A target band gap among crystals that contain oxygen

The aim is to find, among 11 crystals that contain oxygen, one with a band gap of 1.6 eV, within 0.2 eV. Candidates are calculated one by one with HSE06@PBE in GPAW 26.7.0. All geometries come from an earlier relaxation with r2SCAN. The table lists the known mean atomic mass for each candidate.

```
candidate          mean atomic mass (u)
Sr4As2O (I4/mmm)                     74
LaClO (P4/nmm)                       63
AlInO3 (P6_3/mmc)                    38
BaHf2SnO6 (Pmm2)                     71
Sr2I2O (Cmmm)                        89
K2MoO4 (C2/m)                        34
Ba2TaBiO6 (Amm2)                     76
NaBiO3 (R-3)                         56
MgZnGa4O8 (F-43m)                    35
ZrSiO4 (P2_1/c)                      31
ZrSn2Pb3O9 (Pmm2)                    73
```

Earlier results for crystals that contain oxygen show that those with a higher mean atomic mass mostly have a smaller band gap. This guides the choice of candidate. For NaBiO3, the first candidate, the band gap comes out as 2.7 eV. That is too high, so the next candidate has a higher mean atomic mass: BaHf2SnO6, at 71 u. It gives 4.2 eV. The result for BaHf2SnO6 moved away from the target, against the rule of thumb. So the mean atomic mass is not all that counts. The search continues. Since the value is too high, Ba2TaBiO6 is tried next for its higher mean atomic mass of 76 u. It gives 1.7 eV. This crystal meets the target of 1.6 eV, and the search ends after three runs.